Which of the point defects in crystals that contain molybdenum reaches the wanted change in volume per atom

Task: among 11 point defects in crystals that contain molybdenum, find one whose change in volume per atom is -0.7 %, within 0.1 %. The change in volume per atom comes from PET-OMat-S+D3(BJ) calculations in UPET 0.3.1, done one at a time. For each candidate, the distance to the site's neighbours is already known from previous calculations. The table lists these values.

| candidate | crystal structure | defect | mean distance to neighbours (Å) |
|---|---|---|---|
| WMoTeS3 | P3m1 | In-doped, cell of 24 atoms | 2.5593 |
| Mo2SeS3 | Pmn2_1 | 8.33% P | 2.4424 |
| Mo4Te3SeS4 | Cm | V-doped, cell of 24 atoms | 2.4129 |
| WMoSeS3 | P3m1 | 16.7% Bi | 2.9692 |
| Mo2TeSe3 | P3m1 | As-doped, cell of 24 atoms | 2.5753 |
| Mo4TeSe3S4 | P3m1 | Ta-doped, cell of 36 atoms | 2.5890 |
| WMoTe2S2 | P3m1 | Cl-doped, cell of 24 atoms | 2.4813 |
| WMo3S8 | Pmm2 | Re-doped, cell of 24 atoms | 2.3929 |
| Mo2TeSe2S | P3m1 | 25% As | 2.5554 |
| MoSeS | P-3m1 | Br-doped, cell of 24 atoms | 2.5852 |
| WMoTe2Se2 | P-6m2 | 12.5% Bi, +1.2% biaxial strain in the (0001) plane | 2.8593 |

The search relies on a trend seen in earlier results for point defects in crystals that contain molybdenum. Those with a larger distance to the site's neighbours mostly have a larger change in volume per atom. The search starts with V-doped Mo4Te3SeS4, which gives -1.2 %. Since the value is too low, Mo2SeS3 with 8.33% P is chosen next for its larger distance to the site's neighbours, 2.4424 Å. It gives -0.8 %. This is the crystal the search was aiming for.